This search goes through 14 crystals of three elements to find a Young's modulus of 177.4 GPa within 10.0 GPa. The calculations use PBE in VASP, one candidate at a time. For each candidate, the volume per atom has been calculated before. These values are summarised in the table that follows.

| candidate | volume per atom (Å³) |
|---|---|
| Zr3Si3N8 (R3) | 12.03 |
| Si5PbN8 (R-3m) | 9.61 |
| Cd3Te2S (I-4m2) | 32.59 |
| LiInO2 (R-3m) | 11.31 |
| Rb4SeS4 (P-43m) | 35.31 |
| Li2AlIn (Heusler) | 17.49 |
| ZrCrN2 (P4/mmm) | 10.90 |
| ScNbO4 (Cmmm) | 12.13 |
| Mg3ZnN (Pm-3m) | 15.78 |
| Cd2SeS (P4/mmm) | 22.32 |
| Hf3SnO8 (P-43m) | 11.22 |
| Ni2SiGe (Pmc2_1) | 12.98 |
| TiAl2Ni (Heusler) | 14.19 |
| MgCdO2 (P4/mmm) | 12.02 |

Earlier results are available for crystals of three elements. They show that the Young's modulus mostly falls as the volume per atom rises, so a larger volume per atom points to a lower Young's modulus. This guides the selection.

Starting with Mg3ZnN, the result is 118.5 GPa.

This result is too low, so the next candidate should have a smaller volume per atom. It is MgCdO2, with a volume per atom of 12.02 Å³, and gives 168.7 GPa.

This value is within the tolerance. The search ends with this crystal, after two runs.